The question addressed here is at which thickness of a film with (10-10) faces the mean nearest-neighbour distance of MnSb (NiAs type) reaches 2.6581 Å, within 0.0020 Å. It is answered by PBEsol calculations in Quantum ESPRESSO. Calculations can be carried out only at 3.4, 6.9, 10.3 and 13.8 Å.

A first calculation at 10.3 Å gives 2.6706 Å. This is too high, and a single run does not show in which direction to move. A second run is therefore made at 3.4 Å, giving 2.6415 Å. As the runs at 3.4 Å and 10.3 Å lie on either side of the target, the setting 6.9 Å between them is tried next and gives 2.6573 Å. This meets the target: at 6.9 Å the value is 2.6573 Å, after three runs in total.

The table below lists every run from the preceding description, ordered by time of execution.

```
thickness (Å)	mean nearest-neighbour distance (Å)
10.3	2.6706
3.4	2.6415
6.9	2.6573
```